Identification of a crystal with a specified mean nearest-neighbour distance among crystals of two elements

This record covers a search among 10 crystals of two elements for a mean nearest-neighbour distance of 3.1571 Å within 0.0600 Å. The mean nearest-neighbour distance of each candidate was calculated individually, using PBE in Quantum ESPRESSO. The mean atomic mass was known for each candidate in advance:

```
candidate  structure  mean atomic mass (u)
CO2           P3_121                    15
AgPb       CsCl type                   158
Si3Ge7           R3m                    59
BiSb          P4/mmm                   165
Ge3C          P6_3mc                    57
Ta3Ga           Cmmm                   153
K4Bi3           Cmcm                   112
Ca3Mg          Fm-3m                    36
TiO            Pm-3m                    32
TiIn          P4/mmm                    81
```

Earlier results for crystals of two elements showed that those with a higher mean atomic mass mostly had a larger mean nearest-neighbour distance. This trend was used to choose the next candidate.

1. The search started with CO2, which gave 1.4044 Å.
2. The value was below the target. Ta3Ga followed, with a higher mean atomic mass of 153 u, and yielded 2.7908 Å.
3. With the result too low, the search moved to a higher mean atomic mass: BiSb (165 u), which gave 3.1907 Å.

The result met the target of 3.1571 Å within the tolerance, so this was the crystal being sought.